Searching crystals that contain boron for a target density of states near the Fermi level

We search 14 crystals that contain boron for one with a density of states near the Fermi level of 0.863 states/eV per atom, within 0.030 states/eV per atom. Each candidate is calculated in turn with PBEsol in VASP 6.6.1. Here are the volumes per atom of the candidates, from calculations done before.

```
candidate  structure  volume per atom (Å³)
In2BAs3         Imm2                  22.5
Ta2B          I4/mcm                  13.4
InBPN             Cm                  13.3
Zr2Hf3B4N        R3m                  13.4
In3BSbP3        P3m1                  23.7
FeNiB           Fmmm                   8.6
In3BP4          Pmmm                  18.9
Ga2W2BC         Amm2                  12.6
InAgB2C2       P-3m1                  11.0
Ti6BC3          Amm2                  10.6
InBN2          P-3m1                  12.7
Au4BN2Cl      P4/mmm                  15.4
InBAsN           R3m                  14.8
MnCoB2         I-4m2                   7.8
```

Among crystals that contain boron, a larger volume per atom has in earlier results mostly gone with a lower density of states near the Fermi level, and we use this to pick the next candidate.

1. We start with Ti6BC3, which gives 0.782 states/eV per atom.
2. The result is below the target. Next is FeNiB, with a smaller volume per atom of 8.6 Å³, which gives 0.844 states/eV per atom.

This crystal is the one we were looking for.